At which biaxial strain in the (001) plane does the density of SnSiO4 (F222) come to 3.20 g/cm³, within 0.01 g/cm³? We settle this by calculations with rigid-ion Morse in LAMMPS 22 Jul 2025. Calculations are available only at the following settings: -3, -2, -1 and 0 %.

At -1 %, the first run gives 3.23 g/cm³. The value so far is too high. Since stretching a crystal usually lowers its density, the next setting to try is 0 %, which gives 3.20 g/cm³. This is close enough to 3.20 g/cm³ to end the search, which took two runs in total.